## Search over biaxial strain in the (001) plane for a target maximum atomic spin moment of CrN (rock salt)

Target: a maximum atomic spin moment of 1.96 μB (within 0.01 μB) for CrN (rock salt). The biaxial strain in the (001) plane is varied and each setting is calculated with PW91 in FLEUR. Before these calculations, all structures had been relaxed with LDA. The entries for this crystal cover -2.4, -1.2, 0, +1.2 and +2.4 % and no other settings.

Starting at 0 %, the run gives 1.99 μB. This is too high, and one run does not show which way to go, so a second run is made at +2.4 %. It gives 2.07 μB. A straight line through the last two runs reaches the target at about -0.9 %. The nearest available setting, -1.2 %, gives 1.92 μB. Neither -1.2 % nor 0 %, two neighbouring settings, gives a result within the tolerance, although the target of 1.96 μB lies between them. Setting 0 % is closer, with 1.99 μB. The target would be reached at about -0.5 % on a straight line between the two.